NaInGeS4 (P6_3): matching a target lattice parameter c by adjusting the pressure

The question here is at which pressure the lattice parameter c of NaInGeS4 (P6_3) reaches 10.36 Å, within 0.08 Å. We answer it with PBE calculations in GPAW. Runs can be done at 0, 2, 4 and 8 GPa, but not at any setting in between or beyond.

A first calculation at 0 GPa yields 11.93 Å. Physics helps here: pressure usually shortens the lattice parameters. As the current value is too high, we move to 2 GPa. The result is 11.45 Å. From a straight line through the two latest results, the target should be reached at about 6.5 GPa. Running at 8 GPa, the nearest option, gives 10.34 Å. That is close enough to the target of 10.36 Å, so the search ends after three runs.